Among 14 crystals of space group Cm, we looked for a crystal whose effective electron mass came to 0.19 mₑ, to within 0.01 mₑ, running PBE+D4 in CP2K 2026.2 for one candidate at a time.

Earlier calculations had already given us the band gap of all the candidates. They are listed here.

\begin{tabular}{lr}
\hline
candidate & band gap (eV) \\
\hline
Mg3CdSe2S2 & 2.23 \\
ZnCd3Te2SeS & 0.51 \\
Al2Ga2As3P & 1.06 \\
Al3SbAs2 & 0.77 \\
LuGaO3 & 2.49 \\
Al3GaInSb5 & 0.68 \\
Al2GaIn2Sb5 & 0.35 \\
GaB2SbN2 & 0.32 \\
MgZnSe2 & 1.71 \\
Al3Ga2InAs2P4 & 1.29 \\
Al3Ga2InP6 & 1.47 \\
Zn3CdHgTe5 & 0.53 \\
Al3SbAsP & 0.88 \\
AlGa7As7P & 0.62 \\
\hline
\end{tabular}

Earlier work on crystals of space group Cm had shown that a larger band gap mostly meant a larger effective electron mass, so we chose accordingly.

The first candidate was Zn3CdHgTe5, and its effective electron mass came out as 0.05 mₑ. With the result below the target, we chose Al3Ga2InAs2P4, which had a larger band gap at 1.29 eV, and got 0.20 mₑ. Al3Ga2InAs2P4 came out at 0.20 mₑ, which met the target of 0.19 mₑ. It had taken two runs.